Take TiNiPt2Si4 (Pm). Which biaxial strain in the (010) plane gives it a volume per atom of 14.890 Å³, to within 0.009 Å³? We'll find out by running PBE in VASP. We can't pick any setting we like. We can run at 0, +0.8, +1.6 and +2.4 %, and only there.

First run: +2.4 %. Result: 14.997 Å³. Right now we are too high. Here is the physics: stretching a crystal usually gives it more volume. That points to +0.8 %. The result is 14.895 Å³. Close enough to 14.890 Å³. We can stop.